### Crystals that contain niobium and the search for a wanted bulk modulus

Which of 12 crystals that contain niobium has a bulk modulus of 207 GPa, within 8 GPa? We calculate the bulk modulus with PBE in GPAW, one candidate at a time.

The following table gives, for every candidate, the volume per atom known from earlier calculations.

```
candidate,structure,volume per atom (Å³)
TaNbGe2,P4/mmm,18.170
KNbO3,R3m,13.370
Nb2MoB6,R-3m,9.108
CaNb2O6,Fm-3m,13.712
TaNbPC,P-6m2,16.520
TaNbP2,P-6m2,15.993
Li3NbS4,P-43m,28.495
TaNbAl2Fe4,R-3m,12.966
TaNbP2,Pc,15.945
NbB2,P6/mmm,9.249
NbAl,Cmmm,16.822
NbAs,rock salt,18.274
```

The choice of the next candidate follows a trend seen in earlier results for crystals that contain niobium: a larger volume per atom mostly comes with a lower bulk modulus. For KNbO3, our first candidate, the calculation yields 99 GPa. The value lies below the target. We therefore choose Nb2MoB6, with a smaller volume per atom of 9.108 Å³, and obtain 290 GPa. The last two results, joined by a straight line, point to a volume per atom of about 10.960 Å³. Of the candidates left, NbB2 (9.249 Å³) comes closest, and its calculation returns 289 GPa. We are above the target and move to TaNbAl2Fe4, whose volume per atom of 12.966 Å³ is larger. This gives 217 GPa. This search does not reach its target of 207 GPa. After four runs, the results and the guiding rule confine the volume per atom of the wanted crystal to values between 12.966 Å³ and 13.370 Å³, a range that no untried candidate occupies. The value nearest to it is 217 GPa, obtained for TaNbAl2Fe4.